Among 10 crystals with the rock-salt structure, we look for an elastic constant C12 of 60.97 GPa, with a tolerance of 2.00 GPa. The elastic constant C12 is calculated with PET-OMAD-S in UPET 0.3.1, one crystal after another.

The table below lists the mean nearest-neighbour distance of each candidate, taken from earlier calculations.

```
candidate  mean nearest-neighbour distance (Å)
LuSe                                     2.803
TiP                                      2.465
MgTe                                     2.952
CsF                                      2.973
ZrS                                      2.582
NaI                                      3.205
LaS                                      2.912
LuTe                                     3.005
HfB                                      2.397
LuS                                      2.657
```

Among crystals with the rock-salt structure, a larger mean nearest-neighbour distance has in earlier results mostly gone with a lower elastic constant C12, and we use this to pick the next candidate.

The first candidate is TiP, and its elastic constant C12 comes out as 53.49 GPa. That falls short. A crystal with a smaller mean nearest-neighbour distance is next, namely HfB at 2.397 Å, giving 60.34 GPa. The search ends here, since this crystal is the one sought.